Using LDA in VASP 6.6.1, I search for the biaxial strain in the (001) plane at which the density of LaSc (P4/mmm) equals 5.630 g/cm³, within 0.008 g/cm³. The settings at which I am able to carry out runs are -2, -1, 0, +1 and +2 %.

I start with a run at 0 % and obtain 5.590 g/cm³. My result is too low at this point. Since stretching a crystal usually lowers its density, the next setting should be -2 %. It gives 5.678 g/cm³.

The linear estimate from the last two runs puts the target at about -0.9 %. The nearest setting I can use is -1 %, and there I get 5.635 g/cm³. The result is close enough to the target, so I end the search after three runs.